Calculations with PET-OMat-S+D3(BJ), run in UPET, are used to find the biaxial strain in the (0001) plane at which Te (P3_121) has a mean nearest-neighbour distance of 2.8818 Å to within 0.0008 Å. The available settings are limited to -3, -1.5, 0, +1.5 and +3 %.

Starting at +1.5 % gives 2.8936 Å. The value so far is too high. Since stretching a crystal usually moves its atoms apart, the next setting is 0 %, which gives 2.8873 Å. By a linear estimate the target lies at about -1.3 %. The nearest setting is -1.5 %, and it returns 2.8837 Å. The direction is right, the step too small. A run further on, at -3 %, yields 2.8816 Å. That is close enough to 2.8818 Å, and the search finishes here.